The aim is to find, among 16 crystals that contain indium, one with a minimum optical phonon frequency of 32.18 cm⁻¹ (tolerance 4.00 cm⁻¹). Each candidate is calculated in turn with CHGNet 0.3.0 in the chgnet package. The bulk modulus of each candidate is known from earlier calculations and listed below.

| candidate | structure | bulk modulus (GPa) |
|---|---|---|
| InNi2AsO6 | R3 | 132.6 |
| InAs | wurtzite | 32.8 |
| LuIn3 | Cu3Au type | 57.6 |
| Mn2InBiO6 | R3 | 96.2 |
| InAg2SbO5 | P4mm | 85.8 |
| YIn3 | Cu3Au type | 48.2 |
| InNi2PO6 | R3 | 177.3 |
| MnIn2FeO6 | P-6m2 | 137.8 |
| NbIn2SbO8 | P2 | 128.4 |
| ScInO3 | R3c | 139.8 |
| InPt3 | Cu3Au type | 184.2 |
| In2MoO6 | P4_2/mnm | 130.7 |
| InFe2BiO6 | R3 | 96.1 |
| In6MoO12 | R-3 | 133.5 |
| NbVIn2O8 | P2 | 123.5 |
| MnIn2F4 | I4/mmm | 36.3 |

Among crystals that contain indium, a higher bulk modulus has mostly gone with a higher minimum optical phonon frequency in earlier results. The choice follows this.

The search begins with InFe2BiO6, at 100.17 cm⁻¹.

Too high. Next is InAs, with the lower bulk modulus of 32.8 GPa, giving 22.88 cm⁻¹.

A straight line through the last two results puts the target at a bulk modulus of about 40.4 GPa. Closest among those left is MnIn2F4 (36.3 GPa), which gives 27.47 cm⁻¹.

Since the value is too low, we pick YIn3 with its higher bulk modulus (48.2 GPa) and obtain 19.53 cm⁻¹.

Contrary to the rule of thumb, YIn3 moved the result away from the target. The bulk modulus alone does not decide, and the search continues. Since the value is too low, we pick LuIn3 with its higher bulk modulus (57.6 GPa) and obtain 33.32 cm⁻¹.

The target, 32.18 cm⁻¹, is met within tolerance, so the search ends with this crystal after five runs.